## Finding the pressure at which NbC (rock salt) reaches a given change in volume per atom

The task is to find the pressure at which NbC (rock salt) has a change in volume per atom of −3.05 %, within 0.10 %, using PBE in CP2K 2026.2. Calculations are available only at the following settings: 2.5, 5, 7.5 and 10 GPa.

The search begins at 5 GPa, with a result of −1.60 %.

Since the value is too high and its trend unknown, a second run is made at 10 GPa. It yields −3.09 %.

With this value inside the tolerance, the search is complete after two runs.